# How share of Si replaced by Ge controls the band gap of Si3N4 (P6_3/m)

For Si3N4 (P6_3/m), the band gap depends on share of Si replaced by Ge. Which value gives 3.649 eV, within 0.100 eV? PBEsol calculations in the unnamed plane-wave code decide. Only a limited set of settings is available. It consists of 0, 33.3, 50, 83.3 and 100 %.

The first run, at 100 %, gives 2.087 eV. The first run used the setting at one end of the range. Its result was too low. Only settings on one side remain, so 83.3 % comes next. It gives 2.470 eV. A straight line through the last two runs reaches the target near 32 %. The closest available setting is 33.3 %. It gives 3.619 eV. Target reached: 33.3 % gives 3.619 eV. The search needed three runs.

All runs so far appear in the next table. They are given in the order in which they were made.

| share replaced (%) | band gap (eV) |
|---|---|
| 100 | 2.087 |
| 83.3 | 2.470 |
| 33.3 | 3.619 |